This memo tracks a search through 11 crystals that contain cobalt for a Young's modulus of 189.8 GPa, within 4.0 GPa. Each candidate is run separately with SevenNet-0 in SevenNet.

We already have the volume per atom of every candidate from earlier calculations. The table sums it up.

```
candidate    structure  volume per atom (Å³)
TaCoW2           F-43m                15.302
FeCoPtRh          Pmmm                13.177
V2CoRuSi2         R-3m                14.575
MgCoAu            Amm2                15.697
FeCoNiRe          Pmmm                11.667
Co4Si3Ge        Pmc2_1                12.082
CoPtIr2Si4          Pm                13.852
CoNi3Si2Ge2         Pm                12.727
MnFeCo2Pt4        Pmm2                13.834
MnCoNiPt          Imma                12.485
Co3Cu3Sn2         Pmm2                13.504
```

The choice is guided by earlier results for crystals that contain cobalt, where a larger volume per atom usually came with a lower Young's modulus. For the first candidate, TaCoW2, the Young's modulus is 117.0 GPa. The result is below target, so a smaller volume per atom is called for. FeCoPtRh has 13.177 Å³ and comes out at 189.7 GPa. That matches the target of 189.8 GPa, and the search ends with this crystal.